For ScAlN2 (P4/mmm), a minimum direct gap of 1.848 eV is wanted, within 0.002 eV. The biaxial strain in the (110) plane that gives it is found from G0W0@PBEsol calculations in VASP. Relaxation of the structures was done beforehand, with PBEsol. The runs are limited to -1.6, -0.8, 0, +0.8 and +1.6 %.

The first run is made at -0.8 %. It gives 1.764 eV. This result is too low. To find the direction, a second run is needed. At -1.6 %, it gives 1.714 eV. A straight line through the last two runs reaches the target at about +0.54 %. The nearest available setting is +0.8 %. It gives 1.849 eV. This is within the tolerance, and the search ends.